The question was which of these 14 crystals of space group P2_1/m has a Young's modulus of 403.3 GPa, give or take 20.0 GPa. I ran the candidates one by one with PBE in the unnamed plane-wave code.

These are the volumes per atom from earlier calculations, one per candidate.

| candidate | volume per atom (Å³) |
|---|---|
| Y2Si2O7 | 13.2 |
| ZrTa3C4 | 11.6 |
| Ti2NiIrSi2 | 14.0 |
| HfTi2N3 | 10.4 |
| NiPdSi2 | 13.7 |
| BeAlGaO4 | 11.1 |
| Ti2CoNiSi2 | 13.1 |
| Sb2Te2S | 33.0 |
| Ti2NiPdSi2 | 14.1 |
| Ge2SiN4 | 12.0 |
| WMoO6 | 14.5 |
| Ti2NiRuSi2 | 13.9 |
| Sb2Te2Se | 33.1 |
| Ba2Cd2BiAsF2 | 25.8 |

The choice follows a trend seen for crystals of space group P2_1/m: where the volume per atom is larger, the Young's modulus is mostly lower.

First up was Ti2CoNiSi2. The result was 255.9 GPa.

That is too low, so I picked a crystal with a smaller volume per atom: HfTi2N3, at 10.4 Å³. It gave 411.7 GPa.

This one fits, so I stopped here.